# The biaxial strain in the (0001) plane needed for a set Fermi velocity of CoPdSe2 (R-3m)

Which biaxial strain in the (0001) plane brings the Fermi velocity of CoPdSe2 (R-3m) to 2.48 ×10⁵ m/s within 0.02 ×10⁵ m/s? PBEsol runs in SIESTA decide it. Choice of setting is restricted to -2.4, -1.2, 0, +1.2 and +2.4 %.

Start at 0 %, giving 2.45 ×10⁵ m/s.
Below target, direction unknown. Second run at -2.4 %: 2.66 ×10⁵ m/s.
Between -2.4 % and 0 % the target is crossed. Next -1.2 %, giving 2.54 ×10⁵ m/s.
The search ends with no setting in tolerance. The results for the neighbouring settings -1.2 % and 0 % bracket the target of 2.48 ×10⁵ m/s. 0 % comes closest, at 2.45 ×10⁵ m/s. Interpolating linearly between them gives about -0.4 %.